At which biaxial strain in the (001) plane does the band gap of Nb2MoO8 (Cmm2) equal 0.700 eV, within 0.020 eV? WC calculations in SIESTA are used to answer this. Runs are available at 0, +1, +2 and +3 % and at no intermediate or further settings.

The first run, at 0 %, gives 1.138 eV.

The first run used a setting at one end of the available range, and the result was too high. Only settings on one side are therefore left, and +2 % was run next. It gave 0.848 eV.

Drawing a straight line through the last two points puts the target near +3.0 %. The run at +3 %, the nearest available setting, gives 0.688 eV.

This meets the target within the tolerance. The search stops here, with three runs made in total.

The table below records each of the runs described above in the sequence in which they were carried out.

```
strain (%)  band gap (eV)
0                   1.138
2                   0.848
3                   0.688
```